At what share of Sb replaced by As does the lattice parameter b of In4Sb3P (Pmm2) come to 8.7043 Å, within 0.0200 Å? Calculations with PBEsol in VASP 6.6.1 answer this. Results are available solely for 0, 33.3, 66.7 and 100 %.

Run one, at 100 %, gives 8.5549 Å.

With the first run at the end of the range already too low, the remaining candidates lie on one side. Of these, 66.7 % comes next and gives 8.7173 Å.

The result matches the target of 8.7043 Å within the tolerance, so the search ends after two runs.